Protocol: the biaxial strain in the (010) plane needed for a target mean nearest-neighbour distance of Cd5SeS4 (Cm)

At which biaxial strain in the (010) plane does the mean nearest-neighbour distance of Cd5SeS4 (Cm) come to 2.5442 Å, within 0.0010 Å? I settle this with PBEsol calculations in VASP 6.6.1. I can run the calculations only at the following settings: 0, +1, +2 and +3 %.

My first calculation is at 0 %, with a result of 2.5353 Å.
The last run left the value too low. Given that stretching a crystal usually moves its atoms apart, the next setting should be +2 %. With it I get 2.5531 Å.
A straight line through the last two runs reaches the target at about +1.0 %. The nearest available setting is +1 %, which gives 2.5446 Å.
This is close enough to 2.5442 Å, so no further run is needed.